At what biaxial strain in the (001) plane does the volume per atom of ZrHf3Ti2N6 (Pm) come to 11.222 Å³, within 0.020 Å³? To find out, we ran PBE calculations in VASP 6.6.1 at several settings. The calculations can only be carried out at -1.5, -0.75, 0, +0.75 and +1.5 %, so the answer has to come from among these settings.

The first run, at +1.5 %, gives 11.332 Å³. Our current value is too high. Physics points the way here: stretching a crystal usually gives it more volume. Following that, we moved to 0 % and obtained 11.130 Å³. A linear estimate based on the last two runs suggests about +0.68 %, so the next run is at +0.75 %, which comes out at 11.231 Å³. This meets the tolerance, and the search is finished.